Out of 10 crystals of space group I-4m2, the goal is one with a Young's modulus of 118 GPa, within 5 GPa. Candidates are calculated one after another with SevenNet-0 in SevenNet. From earlier calculations we already know the volume per atom of each candidate:

```
candidate  volume per atom (Å³)
Ga2CuPSe2                21.928
ZrVIrSi2                 15.536
ZrNiRuSi2                14.816
LiHfFeO4                 11.697
ScAl2N3                  11.877
TaSi4Ge5                 22.326
In2CuPSe2                25.702
Ti2SiGeO8                10.420
LaTaSi2O8                12.051
Al2CuPSe2                21.682
```

Earlier results for crystals of space group I-4m2 show that those with a larger volume per atom mostly have a lower Young's modulus. That is a useful guide when choosing the next candidate. First up is LaTaSi2O8, with a Young's modulus of 163 GPa. The result is above the target, so I moved to a crystal with a larger volume per atom, namely ZrVIrSi2 (15.536 Å³). That gives 83 GPa. Fitting a straight line to the last two results gives a volume per atom of about 14.011 Å³. The remaining candidate closest to that is ZrNiRuSi2 (14.816 Å³), and it comes out at 117 GPa. So this crystal is the one, found after three runs.